The target is a volume per atom of 22.20 Å³, within 0.50 Å³. There are 13 crystals that contain arsenic to choose from. Each is calculated in turn with PBE in VASP 6.6.1. The mean atomic mass is known for all candidates. It is listed below.

| candidate | structure | mean atomic mass (u) |
|---|---|---|
| LaCo3As3 | P6_3/mmc | 77 |
| AlIn2As2N | Cm | 70 |
| Ga5In2As7 | R3m | 79 |
| ZnSnAsP | I2_12_12_1 | 72 |
| In4As3N | R3m | 87 |
| TiCoAs | half-Heusler | 61 |
| NbSb2AsO10 | Amm2 | 41 |
| GaCuAsBr | I2_12_12_1 | 72 |
| RbCd3HgAs3 | Pmm2 | 106 |
| AlGa2AsN4 | P-42m | 37 |
| In3AuAs3P | Amm2 | 100 |
| K6AsP | P-6m2 | 43 |
| Al2GaSb2As | Pm | 74 |

For crystals that contain arsenic, earlier results link the mean atomic mass and the volume per atom. A higher mean atomic mass mostly means a larger volume per atom. The choice of candidates follows this rule.

First, AlGa2AsN4 is calculated. The result is 12.48 Å³.

Since the value is too low, we move to a higher mean atomic mass. The candidate is AlIn2As2N (70 u), which gives 22.19 Å³.

This crystal is the one we looked for. The search ends here.